At which biaxial strain in the (0001) plane does the mean nearest-neighbour distance of ZrSe2 (CdI2 type) come to 2.671 Å, within 0.001 Å? The question was answered with r2SCAN+D3(BJ) calculations carried out in VASP. Runs are available at -2.25, -1.5, -0.75 and 0 % and at no other settings, which means the setting in question can only be one of these.

The initial run is made at 0 % and gives 2.689 Å. It is known that stretching a crystal usually moves its atoms apart. With the current value too high, this pointed the search toward -1.5 %, and the run there gave 2.678 Å.

Drawing a straight line through the two most recent points puts the target at roughly -2.45 %, and the run at -2.25 %, the nearest available setting, yields 2.672 Å. That is close enough to 2.671 Å to fall within the tolerance, and no further runs were needed.